# Searching crystals of space group F-43m for a chosen heat capacity at 300 K

Out of 13 crystals of space group F-43m, one with a heat capacity at 300 K of 23.70 J/(K·mol of atoms) is sought, within 0.10 J/(K·mol of atoms). Each candidate is calculated in turn with PBEsol in VASP.

Known values of the mean nearest-neighbour distance, from earlier calculations, are listed for each candidate below.

| candidate | mean nearest-neighbour distance (Å) |
|---|---|
| Li2CuSb | 2.7086 |
| Li2ZnGe | 2.6301 |
| TiAlCuPt | 2.6360 |
| TaRuW2 | 2.7254 |
| Li2InPd | 2.7323 |
| Li2AuSn | 2.7872 |
| Be5Pd | 2.2237 |
| TiTaRuW | 2.7075 |
| Na2AgSn | 3.0439 |
| Li2InAg | 2.8070 |
| Li2InPt | 2.7236 |
| TiAlIrRu | 2.6139 |
| Li2AlPt | 2.5951 |

The search relies on a trend seen in earlier results for crystals of space group F-43m. Those with a larger mean nearest-neighbour distance mostly have a higher heat capacity at 300 K.

Li2CuSb is calculated first. The result is 23.25 J/(K·mol of atoms). The result is below the target. A crystal with a larger mean nearest-neighbour distance is next, Li2InPd at 2.7323 Å, and it gives 23.20 J/(K·mol of atoms). The rule of thumb fails for Li2InPd, whose result moved away from the target. The mean nearest-neighbour distance is only part of the picture. The search goes on. Since the value is too low, Li2AuSn is chosen next for its larger mean nearest-neighbour distance, 2.7872 Å. It gives 23.62 J/(K·mol of atoms). That matches the target of 23.70 J/(K·mol of atoms), so this is the crystal sought. The search stops here.